**Strain along [001] under uniaxial stress needed for a given band gap in ZrHfO4 (P-4m2)**

Target: a band gap of 4.113 eV ± 0.008 eV for ZrHfO4 (P-4m2). Setting varied: strain along [001] under uniaxial stress. Method: optB88-vdW, run in CP2K 2026.2. All calculations use structures relaxed earlier with PBE. Only the settings -1.6, -0.8, 0, +0.8 and +1.6 % are available for runs.

Starting at +1.6 %, the result is 4.269 eV.

With the first run at the edge of the range already too high, the remaining candidates all lie on one side. The next is 0 %, with 4.237 eV.

The change was in the right direction but too small, so the next run is further on, at −0.8 %. It gives 4.181 eV.

A linear estimate from the last two runs gives about −1.77 %. The next run uses the nearest setting, −1.6 %, and gives 4.110 eV.

This lies within the tolerance of the target, so no further run is needed. Total: four runs.